The aim of this experiment is to find the thickness of a hydrogen-capped film with (11-20) faces at which Si3Ge (R3m) has an electron affinity of 3.70 eV, with a tolerance of 0.03 eV. The runs use PBE in GPAW 26.7.0. The structures used here had been relaxed beforehand with a different method, r2SCAN. The possible settings for a run are limited to 3.9, 7.8, 11.6 and 15.5 Å, so the answer has to be found among these values.

A first calculation at 11.6 Å returns 3.62 eV.

This is too low. One run does not show which way to move, so a second run is made at 15.5 Å. It gives 3.69 eV. The deviation from the target is now within the tolerance. The search therefore ends after two runs.